Search over biaxial strain in the (0001) plane for a chosen volume per atom in TaNbAg2O6 (R3)

This section records a search for the biaxial strain in the (0001) plane that brings the volume per atom of TaNbAg2O6 (R3) to 12.07 Å³, with a tolerance of 0.02 Å³. All runs use PBEsol in VASP 6.6.1. Calculations are available only at the following settings: -2, -1, 0, +1 and +2 %.

A first calculation at 0 % gives 11.97 Å³. The next run uses +2 % and gives 12.18 Å³. This choice follows from the value so far being too low, since stretching a crystal usually gives it more volume. On a straight line through the two latest runs, the target falls at about +1.0 %. At +1 %, the nearest setting, the value is 12.07 Å³. That is within the tolerance: +1 % gives 12.07 Å³, and three runs were needed in all.